To find the biaxial strain in the (110) plane that gives Li2GaPt (F-43m) a Fermi velocity of 8.755 ×10⁵ m/s within 0.020 ×10⁵ m/s, I ran a series of optB88-vdW calculations with CP2K. The crystal structures were relaxed beforehand with a different method, PBEsol. I could run the calculations only at the following settings: -3, -1.5, 0, +1.5 and +3 %.

The starting point was +3 %, where the value came out as 8.367 ×10⁵ m/s. At the extreme setting used first, the result came out too low. This left settings on one side only, and the following run, at +1.5 %, gave 8.488 ×10⁵ m/s.

According to a linear estimate, the target lies at about −1.8 %. The run at −1.5 %, as close to this as the settings allow, gave 8.682 ×10⁵ m/s. A straight line through the last two runs reaches the target at about −2.6 %. The nearest available setting is −3 %, and it gave 8.765 ×10⁵ m/s. With this value inside the tolerance, I ended the search, having made four runs.